Finding the biaxial strain in the (001) plane that gives Ti2SiGeO8 (Imm2) a chosen volume per atom

The question is at which biaxial strain in the (001) plane the volume per atom of Ti2SiGeO8 (Imm2) reaches 9.397 Å³. A tolerance of 0.020 Å³ is allowed. Calculations with r2SCAN in GPAW answer it. Only the following settings can be computed: -3, -2, -1 and 0 %.

The search begins at 0 %. This gives 9.530 Å³.

The value so far is too high. We know that stretching a crystal usually gives it more volume. The next setting is therefore -1 %. It gives 9.405 Å³.

This matches the target of 9.397 Å³ within the tolerance. The search ends after two runs.